## Finding a crystal with a given band gap among crystals that contain selenium

We have 10 crystals that contain selenium. We look for one with a band gap of 2.05 eV, within 0.08 eV. Each candidate is calculated separately with LDA (VWN), using FLEUR MaX-R8.1. All structures were first relaxed. This was done with PBEsol.

For every candidate we already know the mean atomic mass. The table gives it.

\begin{tabular}{lr}
\hline
candidate & mean atomic mass (u) \\
\hline
CdSn2TeSe2 (C2) & 105.9 \\
ZrSeO (P4/nmm) & 62.1 \\
ZnCd5Se6 (R3) & 91.8 \\
Hg2TeSe (R3m) & 151.9 \\
FeSe2 (Pnnm) & 71.3 \\
Zn4SeS3 (P-43m) & 54.6 \\
PtSnTeSeS2 (Pm) & 97.4 \\
CdPb3Se4 (R-3m) & 131.2 \\
BeSe (zinc blende) & 44.0 \\
AgSe (zinc blende) & 93.4 \\
\hline
\end{tabular}

What do earlier results tell us? For crystals that contain selenium, the band gap is mostly smaller when the mean atomic mass is higher. We pick candidates with this in mind. We start with CdSn2TeSe2. The result is 0.00 eV. The result lies below the target. So we turn to Zn4SeS3, which has a lower mean atomic mass of 54.6 u. Its value is 1.69 eV. Too low. We move to a lower mean atomic mass and choose BeSe (44.0 u). This gives 2.48 eV. After three runs, the search ends without a match for 2.05 eV. The mean atomic mass we need lies between 44.0 u and 54.6 u. This follows from the results and the rule that guided the search. No untried candidate lies in that window. The closest value we found was 1.69 eV, for Zn4SeS3.